The band gap should be 1.498 eV, within 0.080 eV. Candidates: 11 crystals that contain zinc, calculated in turn with HSE06@PBE in GPAW 26.7.0. Geometry relaxation was done separately, with r2SCAN. The mean atomic mass is already known for every candidate:

<table>
<tr><th>candidate</th><th>mean atomic mass (u)</th></tr>
<tr><td>ZnAl2SnN4 (Pm)</td><td>36.8</td></tr>
<tr><td>Zn2CdSe3 (Cmc2_1)</td><td>80.0</td></tr>
<tr><td>ZnCdSeS (Pm)</td><td>72.2</td></tr>
<tr><td>ZnS (P3m1)</td><td>48.7</td></tr>
<tr><td>Mg3Zn2Cd4Se9 (Cm)</td><td>75.8</td></tr>
<tr><td>MgZnO2 (P-4m2)</td><td>30.4</td></tr>
<tr><td>ZnO (wurtzite)</td><td>40.7</td></tr>
<tr><td>ZnSiAs2 (I-42d)</td><td>60.8</td></tr>
<tr><td>Zn2PHO5 (P-1)</td><td>27.0</td></tr>
<tr><td>Zn4SeS3 (Pm)</td><td>54.6</td></tr>
<tr><td>ZnCd3Te4 (Pm)</td><td>114.1</td></tr>
</table>

For crystals that contain zinc, earlier results link mean atomic mass and band gap: where the mean atomic mass is higher, the band gap is mostly smaller. This sets the order of the search. First candidate: Mg3Zn2Cd4Se9, band gap 2.040 eV. Too high. Zn2CdSe3, whose mean atomic mass is 80.0 u, is higher in mean atomic mass and gives 1.964 eV. Too high, so a crystal with a higher mean atomic mass is next: ZnCd3Te4 (mean atomic mass 114.1 u). It gives 1.454 eV. This crystal matches the target within the tolerance, which ends the search after three runs.